We look for the biaxial strain in the (100) plane that gives ZrSi3O8 (Fmm2) a density of 2.008 g/cm³, within 0.004 g/cm³. Each run is a CHGNet 0.3.0 calculation in the chgnet package. Pick the setting from this list: -1.5, 0, +1.5 and +3 %. Other values cannot be run.

The search starts at +3 %, with a result of 1.952 g/cm³.
So far the result is too low. We use a known fact here: stretching a crystal usually lowers its density. This points to +1.5 %, which gives 1.979 g/cm³.
From the last two runs, a straight line points to about -0.1 %. We use 0 %, the nearest available setting. The result is 2.008 g/cm³.
We are close enough to 2.008 g/cm³ now, so we stop. In total we made three runs.